Si (Ia-3) and biaxial strain in the (001) plane: a step-by-step search for a wanted volume per atom

Our question is at what biaxial strain in the (001) plane the volume per atom of Si (Ia-3) reaches 18.9 Å³, allowing a tolerance of 0.1 Å³. To answer it, we run calculations with SCC-DFTB in DFTB+. Only -1.5, 0, +1.5 and +3 % are available as settings for the runs, and any answer must be chosen from among them.

At 0 %, the starting point of the search, the result is 18.5 Å³. Since the result so far is too low and since stretching a crystal usually gives it more volume, the sensible next step is +3 %. Running it gives 19.3 Å³. From a linear estimate based on the latest two runs, the target should be reached at about +1.5 %. We choose +1.5 % as the nearest setting and obtain 18.9 Å³. The result lies within the tolerance, which means the search is finished. Reaching 18.9 Å³ took three runs.

The following table sums up each run discussed so far, starting with the earliest.

```
strain (%)  volume per atom (Å³)
0                           18.5
3                           19.3
1.5                         18.9
```